This search covers 14 crystals of space group P6_3mc that contain selenium. The target is a lattice parameter a of 3.817 Å, within 0.030 Å. We run LDA in CP2K for one candidate at a time.

Each candidate has a known mean atomic mass. You find it in the following table.

| candidate | mean atomic mass (u) |
|---|---|
| AlSe | 53.0 |
| Al2TeSe | 65.1 |
| Al2SeS | 41.2 |
| InSe | 96.9 |
| ZnHgSe2 | 106.0 |
| MgCdSe2 | 73.7 |
| Ga2TeSe | 86.5 |
| MoTeSe | 100.8 |
| In2TeSe | 109.1 |
| SnSeS | 76.6 |
| ZnSe | 72.2 |
| Cd4HgSe5 | 104.5 |
| GaSe | 74.3 |
| MoSeS | 69.0 |

This rule holds for crystals of space group P6_3mc that contain selenium in earlier results: if the mean atomic mass is higher, the lattice parameter a is mostly larger too. It guides the search.

The search begins with InSe, which gives 3.981 Å. The value is above the target. So the next crystal should have a lower mean atomic mass. Ga2TeSe has 86.5 u, and it gives 3.892 Å. A linear estimate from the last two results gives a mean atomic mass of about 77.7 u. Among the crystals left, SnSeS is nearest, at 76.6 u. It gives 3.720 Å. The target was 3.817 Å. Based on the results and the rule behind the search, the mean atomic mass of the wanted crystal should lie between 76.6 u and 86.5 u. No candidate left to try has a mean atomic mass there. The nearest value came from Ga2TeSe: 3.892 Å.